A worked search: band gap across crystals that contain magnesium

Among 13 crystals that contain magnesium, we look for a band gap of 2.7 eV. Anything within 0.1 eV will do. The band gap comes from LDA calculations in SIESTA 5.4.2, done for one candidate after another.

Earlier calculations give the formation energy of each candidate. They are listed below.

| candidate | structure | formation energy (eV/atom) |
|---|---|---|
| MgScSe2I | I-4m2 | −1.378 |
| Mg5ZnO6 | P-6m2 | −2.913 |
| MgCdGe2As4 | I-4 | −0.137 |
| MgSn2O3 | P4/nmm | −1.869 |
| Mg4AsBr3Cl2 | P-62m | −1.612 |
| MgZnSi2Sb2As2 | C2 | −0.041 |
| Mg2SiGeAs4 | I-4 | −0.274 |
| MgGeO3 | C2/m | −2.455 |
| MgGe2SnO4 | I4mm | −1.719 |
| Mg3SnO4 | Cm | −2.610 |
| MgSnO2 | P2_1/m | −2.079 |
| MgZn3P2S | P4/mmm | −0.077 |
| Mg2CdSe2S | Cmc2_1 | −1.093 |

We can use a trend seen in crystals that contain magnesium. Those with a higher formation energy mostly have a smaller band gap.

First up: MgSn2O3. We get a band gap of 1.0 eV. To bring the value up, the next candidate has a lower formation energy: Mg5ZnO6 (−2.913 eV/atom). The result is 2.7 eV. This crystal is the one we were looking for.